Which of 14 crystals that contain zirconium has an elastic constant C11 of 398 GPa, within 10 GPa? The elastic constant C11 is calculated with PET-OMat-S in UPET, one candidate at a time. Earlier calculations already give the formation energy of each candidate. The table below lists them.

```
candidate	structure	formation energy (eV/atom)
ZrCuSn2	P4/nmm	-0.33
ZrNb4VN6	P3m1	-1.07
Zr4Co4Sb3As	P-43m	-0.77
ZrHfTi2Re8	P3m1	-0.31
ZrPdTe4	P-3m1	-0.60
Zr3N4	Fd-3m	-1.60
ZrTi4V2N7	R3m	-1.54
ZrTiWN3	P3m1	-1.15
ZrHfC2	P4/mmm	-0.96
ZrCr2N3	P-3m1	-0.85
ZrHf2B2C	P3m1	-0.60
Zr5TaSi2C4	P-3m1	-0.83
Zr2TaWN2	P4mm	-0.49
ZrNi6Si3Ge3	P-6m2	-0.42
```

Among crystals that contain zirconium, a higher formation energy usually goes with a lower elastic constant C11. The search uses this as a guide. We start with ZrHf2B2C. The calculation gives 306 GPa. This is below the target. A candidate with a lower formation energy should help, and ZrHfC2 has one, at -0.96 eV/atom. Its result is 437 GPa. Drawing a straight line through the last two results suggests a formation energy of about -0.85 eV/atom. Next is ZrCr2N3, which comes nearest with -0.85 eV/atom. It returns 392 GPa. It lies within the tolerance, so this is the crystal that was sought. The search took three runs.